At which biaxial strain in the (001) plane does VAlSe4 (I-4) have a minimum direct gap of 0.71 eV, within 0.01 eV? The calculations below, done with PBE in SIESTA 5.4.2, answer this. Before these calculations, the structures were relaxed with PBEsol, a different method. The available settings for runs are -2.4, -1.2, 0, +1.2 and +2.4 %, and no others.

I started at 0 %, which gives 0.78 eV.

The value is too high. With only one run the direction is unknown, so I tried +2.4 %, which gives 0.80 eV.

Wrong direction. The next run is at -1.2 %, on the opposite side, and gives 0.75 eV.

The last step went the right way but not far enough, so the next run is at -2.4 %, further on. It gives 0.72 eV.

This meets the target of 0.71 eV within the tolerance, and the search stops after four runs.